This section searches 12 crystals that contain niobium for one with a density of states near the Fermi level of 0.66 states/eV per atom. A deviation of 0.03 states/eV per atom is allowed. Each candidate is calculated separately with rev-vdW-DF2 in CP2K 2026.2. The structures used here come from an earlier relaxation with r2SCAN.

The mean atomic mass does not need to be calculated. The table lists it for every candidate.

| candidate | mean atomic mass (u) |
|---|---|
| NbPtRu2 (P4/mmm) | 122.53 |
| NbW5 (Cmmm) | 168.68 |
| Nb4WSi5 (R-3m) | 69.59 |
| NbIr (Pmma) | 142.56 |
| HfTaNb2N4 (P3m1) | 75.16 |
| TiTaNb2N4 (P3m1) | 58.83 |
| ZrNbCN (R3m) | 52.54 |
| Nb4Sn3 (I4/mmm) | 103.96 |
| TiNb3CN3 (R3m) | 47.58 |
| Ti2Nb3Mo3 (Pmm2) | 82.79 |
| TiNb2N3 (I4/mmm) | 45.95 |
| NbMo3CN3 (P3m1) | 54.35 |

The choice of candidate follows earlier results. For crystals that contain niobium, the mean atomic mass and the density of states near the Fermi level mostly rise together.

I started with HfTaNb2N4. The calculation gives 0.27 states/eV per atom.

This result is too low. So the next candidate should have a higher mean atomic mass. I chose NbPtRu2, with a mean atomic mass of 122.53 u. It gives 0.79 states/eV per atom.

Following a linear estimate, the target should lie at a mean atomic mass of about 110.69 u. No remaining crystal is closer to this than Nb4Sn3, at 103.96 u. Its result is 0.66 states/eV per atom.

The target of 0.66 states/eV per atom is met within the tolerance. The search over crystals took three runs.